### Finding the pressure that gives Mg2FeH6 (Fm-3m) the wanted minimum optical phonon frequency

The question addressed here is at which pressure the minimum optical phonon frequency of Mg2FeH6 (Fm-3m) reaches 246.58 cm⁻¹, within 4.00 cm⁻¹, and calculations with Quantum ESPRESSO at the PBEsol level are used to answer it. Calculations are available only at 0, 5, 10 and 20 GPa, so the answer has to be drawn from these settings.

At 0 GPa, the initial calculation yields 219.68 cm⁻¹.

A value that is too low at the very end of the range leaves only the settings on one side to be tried, and the search accordingly moved to 5 GPa, where the result was 246.57 cm⁻¹.

This lies within the tolerance, and the search ended there.